The pressure at which the minimum direct gap of Ga2O3 (R-3c) reaches 2.597 eV, within 0.010 eV, was determined by calculations with revPBE in GPAW 26.7.0. Calculations are restricted to the settings 0, 1.5, 3 and 6 GPa, and no others can be run.

A first run was made at 0 GPa and gave 2.313 eV. Since the first run already used an extreme setting and its value came out too low, the search could only continue in one direction. The next run was made at 1.5 GPa, which gave 2.388 eV. By a linear estimate through the last two runs, about 5.7 GPa would be needed. At 6 GPa, the nearest setting available, 2.602 eV was obtained. The target is met at 6 GPa, where 2.602 eV was obtained. Three runs were needed in all.